We want to find the pressure at which Mg2GeO4 (spinel) has a minimum direct gap of 6.10 eV, give or take 0.02 eV. To find it, we run GLLB-SC in GPAW 26.7.0. The structures weren't relaxed again. They had been relaxed with PBEsol before. We can only run the calculation at a fixed set of settings, namely 0, 3, 6 and 9 GPa.

At 9 GPa, the first calculation comes out at 6.48 eV.

So the opening run was at the edge of the range, and it gave too high a value. There is no room to go further out, which means every remaining candidate is on one side. We take 3 GPa next and get 6.22 eV.

If we draw a straight line through the last two runs, it reaches the target at about 0.2 GPa. The nearest setting we can use is 0 GPa, and that gives 6.09 eV.

That meets the target of 6.10 eV within the tolerance. The search took three runs in total.

To keep track, the table below lists every run so far in the order it was carried out.

```
pressure (GPa)	minimum direct gap (eV)
9	6.48
3	6.22
0	6.09
```